### Choosing the strain along [11-20] under uniaxial stress for a set density in TiN (P6_3/mmc)

The question is which strain along [11-20] under uniaxial stress brings the density of TiN (P6_3/mmc) to 5.166 g/cm³ within 0.006 g/cm³. It is answered by runs with GFN1-xTB in tblite 0.8.0. Runs are possible only at -2, -1, 0, +1 and +2 %.

The first run, at 0 %, gives 5.231 g/cm³.

So far the value is too high. It is known that stretching a crystal usually lowers its density. This points to +2 % as the next setting. The result is 5.168 g/cm³.

With 5.168 g/cm³ at +2 %, the target of 5.166 g/cm³ is met.